We seek, among 14 crystals of space group C2/m, a crystal whose shear modulus equals 27 GPa to within 5 GPa. Each candidate is computed in turn with MACE-MPA-0 in MACE 0.3.16.

Previously calculated values of the volume per atom for all candidates are collected in the table that follows.

| candidate | volume per atom (Å³) |
|---|---|
| InCo2Sb | 16.7 |
| Fe4NiPtB6 | 8.4 |
| Mg2SiGeO6 | 8.9 |
| Ag3AuSn4 | 24.1 |
| Y2Sc5N7 | 12.5 |
| Sr4ScNbS8 | 25.8 |
| CoNiRu2Si8 | 14.1 |
| VMnAlB2 | 9.6 |
| NiPtRu2 | 13.7 |
| Zr2Hf3TiN6 | 11.6 |
| V2TeSe | 18.9 |
| ZrV3O8 | 11.1 |
| Ca6Ge2SO | 24.9 |
| Ba2LaNbO6 | 16.7 |

For crystals of space group C2/m, earlier results show that a larger volume per atom mostly goes with a lower shear modulus. This trend guides the choice of the next candidate.

Starting with CoNiRu2Si8 yields 48 GPa. A larger volume per atom is needed, and InCo2Sb (16.7 Å³) is calculated next, returning 53 GPa. With InCo2Sb, the rule of thumb based on volume per atom fails, and the result moves away from the target. The search continues. Next is V2TeSe, whose volume per atom of 18.9 Å³ is larger. Its result is 29 GPa. Since this agrees with the target of 27 GPa, the search ends with this crystal.